Biaxial strain in the (0001) plane as a control on the volume per atom of MoC (P3m1)

Our target is a volume per atom of 11.29 Å³ for MoC (P3m1), within 0.03 Å³. We vary the biaxial strain in the (0001) plane and calculate each setting with LDA in the unnamed plane-wave code. Here the calculation accepts only a few settings, namely -1.5, 0, +1.5 and +3 %.

We begin at 0 %, which gives 11.44 Å³. The last value is too high, and stretching a crystal usually gives it more volume. So we step to -1.5 %, where the calculation returns 11.28 Å³. This is within the tolerance, so the search stops here.